The target is an electron affinity of 6.25 eV for SnO2 (rutile), with a tolerance of 0.01 eV. The setting varied is thickness of a film with (100) faces. Each run is an r2SCAN calculation in GPAW 26.7.0. The choice of setting is limited to 4.8, 7.3, 9.7 and 12.1 Å.

The search starts at 12.1 Å. The result there is 6.32 eV. The first run sat at the edge of the available settings. It came out too high. Settings on only one side are left to try. The run with 9.7 Å gives 6.25 eV. The search ends here, after two runs. The result is within the tolerance.